## Looking through crystals that contain nitrogen for a set value of density

The question is which of 11 crystals that contain nitrogen has a density of 6.831 g/cm³, to within 0.300 g/cm³. The density is calculated for one candidate at a time with PBEsol in VASP. Known values of mean atomic mass for all candidates:

| candidate | structure | mean atomic mass (u) |
|---|---|---|
| Sn3P2N2 | P2_1/m | 64 |
| Hf2Ta3CN4 | Cm | 97 |
| Hf3Nb2N5 | R-3m | 79 |
| GaAsN2 | P3m1 | 43 |
| YScInN3 | P3m1 | 48 |
| Zr3Hf3SiC2N3 | Cm | 75 |
| Hf4MoN5 | R-3m | 88 |
| Zr2HfN3 | Cmmm | 67 |
| Zr2Hf2NbN5 | R-3m | 70 |
| CaCN2 | I-42d | 20 |
| ScNbBr2N2 | P-6m2 | 54 |

Earlier results for crystals that contain nitrogen show that those with a higher mean atomic mass mostly have a higher density, which guides the choice here.

The first candidate is Hf4MoN5, and its density comes out as 13.251 g/cm³.

Above target, hence a candidate with a lower mean atomic mass: ScNbBr2N2, with 54 u, giving 5.053 g/cm³.

On a straight line through the last two results, the target would lie at a mean atomic mass of roughly 61 u. Among the remaining candidates Sn3P2N2 comes closest, with 64 u. It gives 5.303 g/cm³.

Since that is too low, Zr2Hf2NbN5 is run next for its higher mean atomic mass (70 u). It gives 10.274 g/cm³.

By a linear estimate the target sits at a mean atomic mass of about 66 u, so the next candidate is Zr2HfN3, with 67 u, the nearest of those left. Result: 9.574 g/cm³.

Search ended with nothing in range. To reach 6.831 g/cm³, the crystal would need a mean atomic mass somewhere between 64 u and 67 u, judging by the results so far and the rule we have followed. No untried candidate falls there. Best result: 5.303 g/cm³, for Sn3P2N2.